The goal is a minimum direct gap of 2.1 eV, within 0.1 eV. The candidates are 8 crystals that contain antimony. We compute them one by one using rev-vdW-DF2 in CP2K 2026.2. The structures were relaxed beforehand. That was done with PBEsol.

The mean atomic mass is available for all candidates. Here are the values:

| candidate | structure | mean atomic mass (u) |
|---|---|---|
| Al2SbAs | P3m1 | 62.66 |
| Ga5Sb2AsP2 | Cm | 72.90 |
| Rb2Al2Sb2O7 | P-3m1 | 44.65 |
| Al2Ga3Sb4As | Cm | 82.51 |
| Cs2Al2Sb2O7 | P-3m1 | 51.95 |
| ZnSb2O6 | P4_2/mnm | 44.99 |
| Ta2NbSbO10 | Pm | 52.61 |
| K2Al2Sb2O7 | P-3m1 | 37.51 |

For crystals that contain antimony, a higher mean atomic mass mostly goes with a smaller minimum direct gap. That is what earlier results show. So it guides which candidate we pick. First up is Ga5Sb2AsP2, which gives 0.3 eV. The result is too low, so the next mean atomic mass should be lower. Ta2NbSbO10 has 52.61 u. It gives 2.2 eV. That is close enough to the target. This crystal is the one, and it took two runs to find.